This section searches 12 crystals of two elements for one whose effective hole mass is 1.051 mₑ, within 0.100 mₑ. Each candidate is calculated separately with PW91 in FLEUR. The crystal structures were relaxed beforehand with PBE, a different method from the one used for these values. The candidates and their band gaps, taken from earlier calculations, are as follows.

| candidate | band gap (eV) |
|---|---|
| SnC (wurtzite) | 0.78 |
| SrO (rock salt) | 3.33 |
| ZnTe (wurtzite) | 1.06 |
| CaF2 (fluorite) | 7.17 |
| BaO (rock salt) | 2.14 |
| Li3Bi (P6_3/mmc) | 0.46 |
| MgO (rock salt) | 4.49 |
| MgTe (wurtzite) | 2.36 |
| MgF2 (rutile) | 6.86 |
| TiO2 (P4_2/mnm) | 1.84 |
| MgH2 (rutile) | 3.75 |
| GaN (wurtzite) | 1.72 |

Among crystals of two elements, earlier calculations indicate that those with a larger band gap generally also have a larger effective hole mass, and the selection was made on this basis.

SrO is calculated first and gives 0.900 mₑ.

To raise the result, a candidate with a larger band gap is selected: MgH2 (3.75 eV), giving 1.001 mₑ.

Its value lies within the tolerance, and it is thus the crystal sought.